Which of 8 crystals of space group Fmm2 that contain nitrogen has a volume per atom of 10.03 Å³, within 0.07 Å³? The volume per atom is calculated for one candidate at a time, with r2SCAN in the unnamed code.

The candidates and their known mean atomic masses are listed below.

\begin{tabular}{lr}
\hline
candidate & mean atomic mass (u) \\
\hline
WMo3N4 & 65.96 \\
CrW3C2N2 & 81.94 \\
Ta2V2CN3 & 64.73 \\
Ta2V2C3N & 64.23 \\
YScAl2In4N8 & 47.45 \\
Nb4CN3 & 53.21 \\
Sc7AlN8 & 28.36 \\
Nb4C3N & 52.71 \\
\hline
\end{tabular}

Among crystals of space group Fmm2 that contain nitrogen, a higher mean atomic mass mostly goes with a smaller volume per atom. This follows from earlier results and guides the search.

For YScAl2In4N8, the first candidate, the calculated volume per atom is 11.75 Å³.

The result is above the target. The next choice is WMo3N4, with a higher mean atomic mass of 65.96 u. It gives 10.01 Å³.

This matches the target of 10.03 Å³. The search stops with this crystal.